**Searching crystals that contain tellurium for a wanted effective electron mass**

Target: an effective electron mass of 0.17 mₑ, within 0.01 mₑ, among 10 crystals that contain tellurium. Each candidate is calculated separately with PBEsol in Quantum ESPRESSO 7.5. For each candidate, the band gap from earlier calculations is as follows.

```
candidate	structure	band gap (eV)
MgZn3CdTe5	R3m	0.9
Zn4Te2SeS	Pm	0.3
K4Li4Te3S	I4mm	2.5
Zn5Te4Se	R3m	0.7
In6TeO12	R-3	1.1
Mg3Te2S	P-3m1	0.4
MgZn3Te4	I-42m	1.4
Y3CuTeSeS3	P-6	1.6
Zn4TeSe2S	Pmm2	0.9
Cd6TeS5	Cm	0.4
```

For crystals that contain tellurium, previous results show the effective electron mass is mostly larger where the band gap is larger. We use this to pick the next candidate.

Candidate 1 is Zn5Te4Se, with an effective electron mass of 0.10 mₑ. Too low. Going to a larger band gap, I picked MgZn3CdTe5 (0.9 eV), which gives 0.09 mₑ. With MgZn3CdTe5, the result moved off target despite its band gap. The search goes on. Since the value fell short of the target, In6TeO12 was chosen for its larger band gap of 1.1 eV. The result was 0.17 mₑ. That is the one. Finished after three runs.